The volume per atom of Ti2VWS8 (Cmm2) depends on the biaxial strain in the (001) plane. We seek the setting that gives 18.627 Å³, within 0.040 Å³, using calculations with PET-MAD-S 1.6 in UPET 0.3.1. Runs may be carried out at 0, +1.2, +2.4 and +3.6 %, and at no other settings.

At +2.4 %, the initial run gives 19.226 Å³.

We know from physics that stretching a crystal usually gives it more volume. With the present value too high, the appropriate next setting is +1.2 %, and the calculation there gives 18.930 Å³.

From a linear estimate based on the last two runs, the target should be reached at about 0.0 %. The run at 0 %, the nearest possible setting, gives 18.643 Å³.

This lies within the tolerance of the target, and the search ends here after three runs.